**Minimum direct gap of Na3TaH6O7 (R3) against biaxial strain in the (0001) plane, aiming for a target value**

The question is at what biaxial strain in the (0001) plane the minimum direct gap of Na3TaH6O7 (R3) reaches 5.139 eV, to within 0.009 eV. It is answered by calculations with r2SCAN in VASP. The geometries used here come from an earlier relaxation with PBE. Only 0, +0.8, +1.6 and +2.4 % are on offer as run settings.

First run at 0 %: 5.256 eV. Value too high on the first run, at the limit of the range. With only one side left to try, +1.6 % is the obvious next step. It returns 5.137 eV. Inside the tolerance, so no further runs are needed. Two runs in all.